Among 10 crystals that contain thulium, a crystal with a density of states near the Fermi level of 3.6 states/eV per atom within 0.1 states/eV per atom is sought. The density of states near the Fermi level is calculated for one candidate at a time, with PBE in VASP. The volume per atom of each candidate is known from earlier calculations and is listed below.

```
candidate	structure	volume per atom (Å³)
TmSb	rock salt	30.38
LaTm	WC type	36.06
TmAg2B2C	I4/mmm	14.03
TmLuIn2	Heusler	26.27
TmYAg2	Heusler	24.25
TmCo2Si2	I4/mmm	14.59
TmNi2B2C	I4/mmm	10.80
TmSc	WC type	28.10
TmMn2B2C	I4/mmm	11.59
TmN	rock salt	14.05
```

Earlier results for crystals that contain thulium show that those with a larger volume per atom mostly have a higher density of states near the Fermi level. For crystals that contain thulium, this is used to guide the choice. The search starts with TmLuIn2, which gives 2.5 states/eV per atom. With the result too low, LaTm is calculated next, as its volume per atom of 36.06 Å³ is larger. The value obtained is 4.6 states/eV per atom. The last two results, joined by a straight line, point to a volume per atom of about 31.40 Å³. The candidate TmSb, with 30.38 Å³, lies closest and gives 3.7 states/eV per atom. This result is close enough to 3.6 states/eV per atom, and the crystal is taken as the one sought. In total, three runs were made.